The aim is to identify the biaxial strain in the (0001) plane for which the band gap of ZnCdSe2 (R3m) equals 1.465 eV to within 0.020 eV. This is addressed by calculations with GPAW 26.7.0 at the HSE06@PBE level. The crystal structures were relaxed beforehand with PBEsol. The set of settings for which runs are possible is limited to 0, +1.5, +3 and +4.5 %.

The search is started at 0 %, which yields 1.582 eV.

A value that was too high was obtained at the extreme setting used first, so that only one side of the range was left to be searched. The calculation with +1.5 % gave 1.574 eV.

The target has not yet been reached in the direction taken, and the search is continued at +4.5 %, where 1.277 eV is obtained.

A linear estimate from the last two runs places the target at about +2.6 %. The calculation is therefore performed at +3 %, the closest available setting, and yields 1.453 eV.

The target value, 1.465 eV, is thus reached within the tolerance, and the search was stopped.